We searched 8 films that contain iron for a net spin moment per atom of 1.813 μB (within 0.040 μB). The net spin moment per atom of each candidate was computed in turn with LDA in Quantum ESPRESSO. The crystal structures had been relaxed with PBE before these calculations. For reference, the table below lists the density of states near the Fermi level of each candidate, taken from earlier calculations.

| candidate | crystal structure | film | DOS within 0.2 eV of the Fermi level (states/eV per atom) |
|---|---|---|---|
| FeNi2(110) | I4/mmm | 8.9 Å | 1.025 |
| AlFe(110) | CsCl type | 10.2 Å | 1.054 |
| FeNi3(111) | Cu3Au type | 10.2 Å | 0.903 |
| Fe5Ru2(001) | – | 10 Å, Ru at the surface | 1.096 |
| FeTc(0001) | – | 9 Å, Fe at the surface | 1.934 |
| MnFeNi4Si2(110) | – | 8 Å, Fe at the surface | 0.908 |
| FeCo2(0001) | CdI2 type | 18.5 Å | 1.245 |
| Fe2CoAu(110) | Pmmm | 8.7 Å | 1.062 |

Earlier work on films that contain iron shows that their density of states near the Fermi level and net spin moment per atom mostly rise together: a higher density of states near the Fermi level tends to mean a larger net spin moment per atom. This informs our choice.

For FeCo2(0001), the first candidate, we obtain 1.942 μB. Being above the target, this calls for a candidate with a lower density of states near the Fermi level. Fe5Ru2(001), at 1.096 states/eV per atom, gives 1.788 μB. The result falls within the tolerance, so this is the crystal the search was after.